**Tuning the mean nearest-neighbour distance of Sr2AsH (P4/mmm) by share of Sr replaced by Ca**

At which share of Sr replaced by Ca does the mean nearest-neighbour distance of Sr2AsH (P4/mmm) come to 2.543 Å, to within 0.006 Å? Calculations with PBEsol in VASP are used to find out. Only the settings 0, 25, 50, 75 and 100 % can be run.

At 25 %, the calculated value is 2.629 Å. The result exceeds the target. A second run at 50 %, needed to establish the direction, yields 2.602 Å.

Continuing in the same direction, a run at 75 % gives 2.539 Å. The result is within the tolerance, so no further runs are needed. Total: three runs.

All runs are summarised below in the order of execution.

```
share replaced (%),mean nearest-neighbour distance (Å)
25,2.629
50,2.602
75,2.539
```